Objective: the biaxial strain in the (010) plane at which VS (Pnma) has a volume per atom of 13.19 Å³, to within 0.02 Å³. Method: r2SCAN as implemented in VASP. Calculations are available only at the following settings: -2.4, -1.6, -0.8 and 0 %.

The first run, at 0 %, gives 13.52 Å³. The current value is too high. Since stretching a crystal usually gives it more volume, the next run uses −0.8 % and gives 13.39 Å³. Taking the last two results as linear gives about −2.03 % for the target. The nearest available setting is −2.4 %, with 13.18 Å³. As this is within tolerance of the target value, no further runs are needed.